Which biaxial strain in the (0001) plane brings the volume per atom of Al2AsP (P3m1) to 22.86 Å³? We accept results within 0.09 Å³. Each run is done with UPET 0.3.1 at the PET-MAD-S 1.6 level. Runs can be done at 0, +1.2, +2.4 and +3.6 % and nowhere else. Any answer has to come from one of these settings.

Starting point: +3.6 %. This gives 23.02 Å³. The search stands at a value that is too high. It is known that stretching a crystal usually gives it more volume. Following that, the next setting is +2.4 %. It gives 22.58 Å³. None of the available settings hits the target of 22.86 Å³. It sits between the results for the adjacent settings +2.4 % and +3.6 %. Both are outside the tolerance. Of the two, +3.6 % is closer, with 23.02 Å³. Linear interpolation reaches the target at about +3.2 %.